**How the strain along [11-20] under uniaxial stress sets the volume per atom of Ge2Sb2Te5 (P-3m1)**

Suppose we need the volume per atom of Ge2Sb2Te5 (P-3m1) to be 29.16 Å³, to within 0.01 Å³. At which strain along [11-20] under uniaxial stress does that happen? Calculations with LDA in SIESTA can tell us. For this question, the allowed settings are -1.5, -0.75, 0, +0.75 and +1.5 %. A run at any other setting is not possible.

To begin, a run at 0 % yields 29.10 Å³. So far the value is too low. Since stretching a crystal usually gives it more volume, the next setting should lie on the side this points to, so we try +0.75 %. It gives 29.16 Å³. That is within the tolerance of the target, so the search is finished.